Selecting from crystals that contain nitrogen by their Fermi velocities

The task is to find, among 10 crystals that contain nitrogen, one whose Fermi velocity is 5.82 ×10⁵ m/s within 0.20 ×10⁵ m/s. Candidates are calculated one by one with r2SCAN+D3(BJ), using VASP 6.6.1. The structures used here are those obtained from a preceding relaxation with PBEsol. Already available for all candidates is the mean atomic mass, listed in the following table.

| candidate | structure | mean atomic mass (u) |
|---|---|---|
| Sr2N | R-3m | 63.08 |
| GaSbAsN | R3m | 70.10 |
| GaInAsN | R3m | 68.37 |
| GaInSbN | Pmm2 | 80.08 |
| AlGaAsN | R3m | 46.41 |
| Ba2N | R-3m | 96.22 |
| B2PN | R-3m | 16.65 |
| Ga2PN | R-3m | 46.11 |
| In2PN | R-3m | 68.66 |
| AlGaSbN | R3m | 58.12 |

Earlier results for crystals that contain nitrogen show that those with a higher mean atomic mass mostly have a lower Fermi velocity. This trend guides the choice of candidates.

The first candidate is AlGaAsN, whose Fermi velocity comes out at 6.74 ×10⁵ m/s. Being too high, the value points to a higher mean atomic mass. Accordingly, AlGaSbN (58.12 u) is calculated next, giving 5.69 ×10⁵ m/s. Since this falls within the tolerance, the search is complete and this crystal is the answer.